Among 9 crystals of four elements, one with an elastic constant C11 of 116.0 GPa is sought. The tolerance is 10.0 GPa. Calculations run one by one with UPET and PET-OMAD-S. The formation energy of every candidate is known from earlier calculations. It is listed below.

```
candidate   structure  formation energy (eV/atom)
WMoSi2Ge2        P4mm                      −0.310
Mg2Zn2CdS5      I-4m2                      −1.014
Al6GaBAs8       P-42m                      −0.304
Sc2ZnCuSi4      P-4m2                      −0.476
BePbTeS           R3m                      −0.453
In4BSb4As        R-3m                       0.217
Li4In2CdPd        R3m                      −0.402
GaAgTeSe         P3m1                      −0.144
HfTaWN3          P3m1                      −0.979
```

The choice of candidate follows a rule for crystals of four elements. In earlier results, a higher formation energy mostly came with a lower elastic constant C11.

For HfTaWN3, the first candidate, the elastic constant C11 is 466.8 GPa. The value is too high. The search moves to a higher formation energy. For GaAgTeSe, with −0.144 eV/atom, the result is 80.6 GPa. If the last two results are joined by a straight line, the target corresponds to a formation energy of roughly −0.221 eV/atom. Among those not yet calculated, Al6GaBAs8 (−0.304 eV/atom) is nearest, and the result is 111.8 GPa. With this result the search is complete after three runs. This crystal is the answer.